I looked for the biaxial strain in its plane at which the maximum zone-centre phonon frequency without LO shift of GeSnSe2S2 (single layer) comes to 355.0 cm⁻¹, within 2.0 cm⁻¹, using PBEsol in VASP 6.6.1. The available settings for runs are -2.4, -1.2, 0, +1.2 and +2.4 %, and no others.

I started at 0 %, which gives 343.8 cm⁻¹. The value is too low. With only one run the direction is unknown, so I tried -2.4 %, which gives 359.2 cm⁻¹. From a straight line through the last two points, the target falls at about -1.7 %. At -1.2 %, the nearest setting, the result is 351.4 cm⁻¹. Between the neighbouring settings -2.4 % and -1.2 %, the result crosses 355.0 cm⁻¹, but neither one is within the tolerance. So no available setting meets the target. The closest result is 351.4 cm⁻¹, from -1.2 %. Linear interpolation puts 355.0 cm⁻¹ at about -1.8 %.